### Screening of films that contain sulfur for ionisation energy

The aim is to find, among 11 films that contain sulfur, one with an ionisation energy of 4.75 eV to within 0.07 eV. Candidates are calculated one after another using PBE+D3(BJ) in VASP. The geometries come from an earlier relaxation with PBEsol.

The following table lists the band gap of each candidate, known from earlier calculations.

| candidate | crystal structure | film | band gap (eV) |
|---|---|---|---|
| LiCuS2(100) | Pnnm | 11.7 Å | 0.65 |
| CdZnS2(11-20) | P3m1 | 5.9 Å | 2.35 |
| MgZn2CdS4(11-20) | P3m1 | 9.8 Å | 2.48 |
| CdPbS2(10-10) | R-3m | 3.5 Å | 0.64 |
| Bi2SO2(101) | I4/mmm | 10.9 Å | 1.70 |
| MgZn3S4(11-20) | P3m1 | 9.6 Å | 2.81 |
| Zn3SeS2(11-20) | P3m1 | 3.9 Å | 2.73 |
| Na3PS4(001) | I-43m | 6.9 Å | 2.68 |
| Zn3BeSeS3(11-20) | P3m1 | 5.6 Å | 2.68 |
| Zn3Hg2SeS4(11-20) | R3m | 7.9 Å | 1.65 |
| Be2Cd3TeS4(100) | I-4m2 | 3.9 Å | 1.31 |

For films that contain sulfur, earlier results indicate that the ionisation energy is mostly higher where the band gap is larger. This trend guides the choice.

For the first candidate, CdPbS2(10-10), the ionisation energy comes out as 4.30 eV. Too low a result leads to Be2Cd3TeS4(100), a candidate with a larger band gap (1.31 eV). The calculation gives 4.37 eV. A larger band gap is needed after this low result, and Bi2SO2(101), at 1.70 eV, is calculated next, giving 4.71 eV. The result matches the target of 4.75 eV within the tolerance, so this is the crystal that was looked for.